## Share of Sr replaced by Ba as a control on the formation energy of NaSrP (P-62m)

Using PBEsol in the unnamed code, we look for the share of Sr replaced by Ba that brings the formation energy of NaSrP (P-62m) to -0.8125 eV/atom, within 0.0004 eV/atom. We treat the settings as a discrete list: 0, 33.3, 66.7 and 100 %. A run at any value outside this list is not possible.

Our first setting is 66.7 %. It gives -0.8131 eV/atom.
The value lies below the target. A single run gives no direction, so we add a second run at 33.3 %, which gives -0.8159 eV/atom.
The change goes the wrong way. On the other side, at 100 %, we find -0.8122 eV/atom.
This result meets the target within the tolerance, and the search ends.